**Finding the pressure that gives CeGd3O4 (Amm2) the wanted mean nearest-neighbour distance**

For CeGd3O4 (Amm2) we search for the pressure that gives a mean nearest-neighbour distance of 2.244 Å within 0.004 Å. Each run is a PBE calculation in the unnamed plane-wave code. Only 0, 5, 10 and 15 GPa are available as settings for a run.

Our first setting is 0 GPa. It gives 2.335 Å. The current result is too high. It helps to recall that pressure usually brings the atoms closer together. Following that, we moved to 5 GPa, with a result of 2.300 Å. From the last two runs, a straight line predicts the target at roughly 13.0 GPa. The nearest setting on offer is 15 GPa. It yields 2.245 Å. That is close enough to 2.244 Å to count, so the search ends after three runs.